We look among 9 crystals of the CsCl type for one with a net spin moment per atom of 2.21 μB, within 0.07 μB. The net spin moment per atom is calculated for one candidate at a time, with vdW-DF-cx in SIESTA. Earlier calculations provide the following values of density of states near the Fermi level.

```
candidate	DOS within 0.2 eV of the Fermi level (states/eV per atom)
FeRh	1.09
MnNi	0.77
FeNi	1.61
HfV	1.54
CoRu	1.78
VFe	1.35
FeRu	1.34
MnCo	0.90
RuMo	2.19
```

In earlier results for crystals of the CsCl type, a smaller net spin moment per atom mostly comes with a higher density of states near the Fermi level. Candidates are chosen with this in mind. The search begins with HfV, which gives 1.02 μB. Since this is too low, a crystal with a lower density of states near the Fermi level is taken next: MnNi, with a density of states near the Fermi level of 0.77 states/eV per atom, which gives 2.17 μB. This crystal is the one sought, and the search stops.